**Selection of a crystal by band gap from crystals that contain carbon**

Among 13 crystals that contain carbon, one with a band gap of 3.1 eV, within 0.2 eV, was sought. Candidates were calculated one after another with LDA in the unnamed plane-wave code. The candidates and their known mean atomic masses are listed below.

| candidate | structure | mean atomic mass (u) |
|---|---|---|
| CaC2 | C2/c | 21 |
| CaC2 | C2/m | 21 |
| CdC2 | I4/mmm | 45 |
| CO2 | I-42d | 15 |
| Ta2C | CdI2 type | 125 |
| Nb2AlC | P6_3/mmc | 56 |
| H6C2SO | P2_1/c | 8 |
| AlSiCN | P3m1 | 20 |
| SrC2 | C2/c | 37 |
| Cr2AlC | P6_3/mmc | 36 |
| Rb2PdC2 | P-3m1 | 60 |
| BaC2 | R-3m | 54 |
| Ti2C | Fd-3m | 36 |

Among crystals that contain carbon, a higher mean atomic mass had mostly gone with a smaller band gap in earlier results. The search used this as a guide, within crystals that contain carbon only.

Candidate 1, Rb2PdC2, gave a band gap of 1.5 eV. Since the value fell short of the target, Cr2AlC was chosen for its lower mean atomic mass of 36 u. Its result was 0.0 eV. The rule of thumb failed for Cr2AlC, whose result lay further from the target. The mean atomic mass was therefore not the whole story, and the search proceeded. Since the value fell short of the target, H6C2SO was chosen for its lower mean atomic mass of 8 u. Its result was 3.8 eV. Linear estimate of the mean atomic mass at the target: about 13 u. Nearest remaining candidate: CO2 (15 u). Result: 7.6 eV. For CO2, the value went the wrong way despite the rule of thumb. The mean atomic mass alone did not decide the outcome, and the search went on. Since the value exceeded the target, CaC2 (C2/c) was chosen for its higher mean atomic mass of 21 u. Its result was 1.6 eV. Below target, so the search moved to a lower mean atomic mass: AlSiCN (20 u) gave 3.3 eV. The match was found here, after six runs.